This memo reports a search for the share of Ga replaced by In at which GaP (wurtzite) has a volume per atom of 25.25 Å³, to within 0.30 Å³. All runs use PBE in VASP 6.6.1. Only the following settings can be checked: 0, 33.3, 66.7, 83.3 and 100 %.

The first run, at 0 %, gives 20.83 Å³. The first run used the setting at one end of the range, and its value came out too low. Only settings on one side remain, so 33.3 % is next. It gives 22.54 Å³. On a linear estimate the target lies at about 86 %. Running at the nearest available setting, 83.3 %, yields 25.42 Å³. This lies within tolerance of the target of 25.25 Å³, and the search ends after three runs.